We look for the crystal among 10 crystals that contain cadmium whose elastic constant C44 is 38.0 GPa, within 0.7 GPa, and calculate the elastic constant C44 of one candidate at a time with PBEsol in ABINIT 10.8.3.

Earlier calculations give the mean nearest-neighbour distance of each candidate, as the table below lists.

| candidate | structure | mean nearest-neighbour distance (Å) |
|---|---|---|
| MgCdSe2 | P-4m2 | 2.59 |
| Zn2CdS3 | I-4m2 | 2.36 |
| Zn2CdSe2S | I-4m2 | 2.43 |
| CsCdF3 | cubic perovskite | 2.42 |
| CdSe | zinc blende | 2.64 |
| CdS | zinc blende | 2.52 |
| Zn3CdSe2S2 | P3m1 | 2.38 |
| Zn2CdTeS2 | P3m1 | 2.42 |
| CdTe | zinc blende | 2.81 |
| Be2CdS3 | I-4m2 | 2.18 |

Among crystals that contain cadmium, a larger mean nearest-neighbour distance mostly goes with a lower elastic constant C44, as earlier results show. The search uses this to pick candidates.

1. The first candidate is CdS, and its elastic constant C44 is 26.7 GPa.
2. To raise the result, the next candidate is Zn2CdS3, whose mean nearest-neighbour distance of 2.36 Å is smaller. It gives 37.1 GPa.
3. That is too low, so the next candidate has a smaller mean nearest-neighbour distance: Be2CdS3, at 2.18 Å. It gives 46.0 GPa.

This search ends without success. Judging by the guiding rule and the results to date, the wanted crystal should show a mean nearest-neighbour distance from 2.18 Å to 2.36 Å. The candidates not yet tried all lie outside that interval. The closest value comes from Zn2CdS3: 37.1 GPa.